It is asked at which biaxial strain in the (001) plane the volume per atom of Sn2P (I4_1/amd) reaches 23.384 Å³, within 0.030 Å³. The question is answered by calculations with PBEsol in GPAW 26.7.0. The settings open to calculation are restricted to 0, +0.75, +1.5 and +2.25 %.

The first run, at +1.5 %, gives 23.210 Å³.

The value obtained so far is too low. Since stretching a crystal usually gives it more volume, the next run is made at +2.25 %, which gives 23.393 Å³.

This value lies within the tolerance of the target, so the search is concluded after two runs.